## Controlling the volume per atom of Se (P3_121) through the share of Se replaced by Te

To locate the share of Se replaced by Te giving a volume per atom of 32.54 Å³ (within 0.40 Å³) for Se (P3_121), a series of r2SCAN+D3(BJ) calculations was run in GPAW 26.7.0. The grid of settings comprised 0, 33.3, 66.7, 83.3 and 100 % only.

The search began at 66.7 %, where the value was 30.93 Å³. A second run was needed to determine the direction, because the value was too low. At 33.3 % it gave 28.56 Å³.

A linear estimate from the last two runs placed the target near 89 %, so the next run was made at 83.3 %, the closest available setting. It gave 32.57 Å³. With this result inside the tolerance, the search ended.